## Protocol: selecting one of the crystals of space group P4/nmm by its formation energy

Using the unnamed code with r2SCAN+SOC, I determine which of 15 crystals of space group P4/nmm has a formation energy of -1.1954 eV/atom, to within 0.0500 eV/atom, by calculating one candidate after another.

Known values of the volume per atom, from earlier calculations, for each candidate:

<table>
<tr><th>candidate</th><th>volume per atom (Å³)</th></tr>
<tr><td>Cu2Sn</td><td>15.67</td></tr>
<tr><td>ThCu2Ge2</td><td>17.55</td></tr>
<tr><td>ThSbS</td><td>25.23</td></tr>
<tr><td>NbWC</td><td>13.10</td></tr>
<tr><td>ThAs2</td><td>24.21</td></tr>
<tr><td>Lu2BiP</td><td>28.48</td></tr>
<tr><td>TaSiSb</td><td>18.19</td></tr>
<tr><td>ThSbTe</td><td>30.28</td></tr>
<tr><td>ThCu2Sn2</td><td>20.76</td></tr>
<tr><td>ThSbSe</td><td>26.93</td></tr>
<tr><td>TaSiAs</td><td>16.08</td></tr>
<tr><td>LaAgBiSb</td><td>27.77</td></tr>
<tr><td>TaSiP</td><td>15.07</td></tr>
<tr><td>LaPdBiSb</td><td>26.92</td></tr>
<tr><td>TaMoN</td><td>12.33</td></tr>
</table>

I guide the choice by a trend seen in earlier results for crystals of space group P4/nmm: those with a larger volume per atom mostly have a lower formation energy. The first candidate is LaPdBiSb, which gives -0.9387 eV/atom. With the result above the target, I go to a larger volume per atom and calculate ThSbTe (30.28 Å³). It gives -1.2135 eV/atom. That matches the target of -1.1954 eV/atom within the tolerance, and I stop after two runs.